Picking a crystal from bismuth-doped crystals to match a set substitution energy

The task is to pick from 11 bismuth-doped crystals one whose substitution energy is 8.63 eV, to within 0.30 eV. I run SevenNet-l3i5 calculations in SevenNet for one candidate after another. The table below shows the change in volume per atom for every candidate, taken from earlier calculations.

```
candidate   crystal structure                      defect  change in volume (%)
PbTe                rock salt  Bi-doped, cell of 32 atoms                 -0.10
HfTi4N4                  I4/m  Bi-doped, cell of 36 atoms                  3.09
TaMoCN                   P3m1  Bi-doped, cell of 32 atoms                  3.02
SiGe4Sn                  P3m1  Bi-doped, cell of 24 atoms                  3.14
Cd3Hg2Te5                 R3m  Bi-doped, cell of 30 atoms                  1.38
Si3Sn                   P-4m2  Bi-doped, cell of 32 atoms                  1.00
ZrHfSi2O8               I-4m2  Bi-doped, cell of 36 atoms                  4.14
Sr3ZrTi2O9              P-3m1  Bi-doped, cell of 45 atoms                  3.89
MgSiO3                   C2/c  Bi-doped, cell of 40 atoms                  5.91
Hf3SnO8                  Immm  Bi-doped, cell of 24 atoms                  3.06
SrHfO3                 I4/mcm  Bi-doped, cell of 40 atoms                  2.23
```

In earlier results for bismuth-doped crystals, the substitution energy is mostly higher when the change in volume per atom is larger. This tells me which candidate to try. The first candidate is Bi-doped PbTe. Its substitution energy is 0.49 eV. The value is too low, so the next candidate is Bi-doped Sr3ZrTi2O9, with a larger change in volume per atom of 3.89 %. It yields 7.61 eV. Linear estimate: a change in volume per atom of about 4.46 %. Among the remaining crystals Bi-doped ZrHfSi2O8 is closest, with 4.14 %, and I find 8.59 eV. This is the crystal I was looking for, found after three runs.